Task: determine the pressure for which the lattice parameter c of Mg2ScPO2 (I4/mmm) equals 10.731 Å to within 0.030 Å, using SevenNet-0 calculations in SevenNet 0.13.0. Calculations can only be run at the following settings: 0, 4, 8 and 16 GPa.

A first calculation at 0 GPa yields 10.895 Å. So far the result is too high, and pressure usually shortens the lattice parameters. This points to 4 GPa, where we obtain 10.729 Å. That lies within the tolerance, and the search is complete after two runs.